Here we search 14 crystals of four elements for one with a maximum zone-centre phonon frequency without LO shift of 386.1 cm⁻¹, accepting a deviation of 20.0 cm⁻¹. The calculations, made one candidate at a time, use PET-OMAD-S in UPET.

We already know the mean atomic mass of all candidates. It is listed below.

```
candidate    structure  mean atomic mass (u)
Ta2NbVSi4         Pmmm                    77
MgZnBeTe3         P3m1                    80
Zn2WGeO6            R3                    48
TaReWP3             Cm                   107
SbAs3Te5Se          Cm                   106
SrZnAsF         P4/nmm                    62
Mg2AlAgSe4       I-42m                    62
ZrTiMo4N6        P-3m1                    51
Y2ScAlN4          P2/m                    38
YSc4In2N7          R3m                    43
Cd4PbSe2S3        I4mm                    91
HfAlRu3N3        P-6m2                    69
Y6GaInN8          C2/m                    52
Al3Ga3Sb5As       P3m1                    81
```

Within crystals of four elements, earlier results show that the maximum zone-centre phonon frequency without LO shift is mostly lower when the mean atomic mass is higher. This observation guides the choice that follows.

We begin with Al3Ga3Sb5As. Its maximum zone-centre phonon frequency without LO shift comes out as 346.0 cm⁻¹.

This is too low, so we next choose a crystal with a lower mean atomic mass: Ta2NbVSi4, whose mean atomic mass is 77 u. It gives 399.9 cm⁻¹.

This is the crystal we were looking for, and the search ends here after two runs.